### Selection by density within a set of crystals that contain sodium

We sought to identify which of 11 crystals that contain sodium has a density of 6.403 g/cm³, to within 0.100 g/cm³, by calculating the density of one candidate at a time with PBE in VASP. Below, the candidates are listed together with their previously known mean atomic mass.

```
candidate,mean atomic mass (u)
NaLaZrHfO6 (I-4),52.76
NaBiO2 (P6_3/mmc),65.99
BaNaGaF6 (P312),38.23
Na2ZnSe2 (Ibam),53.86
Ba2NaReO6 (Fm-3m),57.99
NaTi4BiO8 (R3m),39.39
NaAlSi2N4 (I-4),20.27
NaLuSe2 (R-3m),88.98
Rb3NaH4 (C2),35.43
NaZrTiBiO6 (Cm),46.71
Na3Ag2Cl5 (R-3m),46.20
```

For crystals that contain sodium, previous calculations indicate that those with a higher mean atomic mass mostly also have a higher density, and the next candidate was chosen on this basis.

We began with NaTi4BiO8, for which the density was calculated to be 5.335 g/cm³.

The result lies below the target. The next candidate, NaLaZrHfO6, has a higher mean atomic mass (52.76 u) and gave 6.426 g/cm³.

As the value lies within the tolerance, this is the crystal sought, found after two runs.